For Ba2HfTiO6 (Amm2), the question was at which strain along [001] under uniaxial stress its uniaxial stress would equal -5.5 GPa, to within 0.5 GPa. Runs with PW91 in SIESTA were made to answer it. The calculations were restricted to the settings -2.4, -1.2, +1.2 and +2.4 %, and no other values were accessible.

The first run, at -1.2 %, gave -2.5 GPa.

Because more stretching needs more tensile stress, and the value obtained so far was too high, the appropriate next setting was -2.4 %. It gave -5.2 GPa.

This was within the tolerance, and the search ended there.